The aim is to identify the biaxial strain in the (11-20) plane for which the volume per atom of BaGaGeH (P3m1) equals 23.514 Å³ to within 0.080 Å³. This is addressed by calculations with GPAW at the PBE level. The settings accessible to the calculations are restricted to 0, +1.5, +3 and +4.5 %.

The first calculation, at 0 %, gives 21.875 Å³.

Because stretching a crystal usually gives it more volume, and the current value is too low, the search was moved to +3 %. There, 22.940 Å³ was obtained.

A straight line through the last two results reaches the target at about +4.6 %. The nearest available setting, +4.5 %, gives 23.461 Å³.

This result meets the target within the tolerance. The search was accordingly concluded, three runs having been made in all.